Search over strain along [100] under uniaxial stress for a target volume per atom of NdClO (Cmme)

To find the strain along [100] under uniaxial stress giving NdClO (Cmme) a volume per atom of 18.68 Å³ (tolerance 0.01 Å³), a series of PBE calculations was run in VASP. Calculations are available only at the following settings: -2, -1, 0, +1 and +2 %.

The first run, at 0 %, gives 18.63 Å³. The last value is too low. Because stretching a crystal usually gives it more volume, the search moves to +2 %. The result there is 18.75 Å³.

A straight line through the last two runs reaches the target at about +0.8 %. The nearest available setting is +1 %, which gives 18.68 Å³. This meets the target: at +1 % the value is 18.68 Å³, after three runs in total.